From a set of 9 crystals that contain tantalum, a crystal with a formation energy of -1.0496 eV/atom, within 0.1000 eV/atom, is to be found by successive PBEsol calculations with VASP. The mean atomic mass of each candidate, known beforehand, is listed below.

\begin{tabular}{lrr}
\hline
candidate & structure & mean atomic mass (u) \\
\hline
ScTaO4 & Pc & 48.32 \\
TaRu & CsCl type & 141.01 \\
Sr2TaAlO6 & R-3 & 47.92 \\
Ta3SnTe6 & P6\_3/mcm & 142.72 \\
TaNbBi2O8 & P2/c & 68.32 \\
Zr2TaCo2Si3 & Cmc2\_1 & 70.69 \\
Hf2Ta2NbCN4 & Cm & 87.98 \\
TaWC2 & R-3m & 97.20 \\
ZrTaN2 & C2/m & 75.05 \\
\hline
\end{tabular}

Candidates are selected on the basis that, for crystals that contain tantalum, earlier results mostly link a higher mean atomic mass with a higher formation energy.

1. For Sr2TaAlO6, chosen as the starting candidate, the formation energy is found to be -3.2016 eV/atom.
2. The result lies below the target, and the next candidate is therefore TaWC2, whose mean atomic mass is higher at 97.20 u. A value of -0.2419 eV/atom is obtained.
3. Taking a straight line through the preceding two results, a mean atomic mass near 83.75 u is predicted. Among the remaining crystals, Hf2Ta2NbCN4 (87.98 u) is nearest and yields -1.3687 eV/atom.

The wanted crystal could not be located among the candidates examined. It is inferred from the results and the governing rule that its mean atomic mass lies between 87.98 u and 97.20 u, a range in which no untried candidate is found. Across the three runs performed, the closest value, -1.3687 eV/atom, was computed for Hf2Ta2NbCN4.